I look for the pressure at which the density of NbAl3 (I4/mmm) comes to 4.69 g/cm³, within 0.01 g/cm³, using r2SCAN in VASP. I could only run the calculations at 0, 1.5, 3 and 6 GPa.

The run at 1.5 GPa comes first and gives 4.64 g/cm³. So far the result is too low, and pressure raises the density. I therefore tried 3 GPa next and got 4.69 g/cm³. This is within the tolerance, so I stopped after two runs.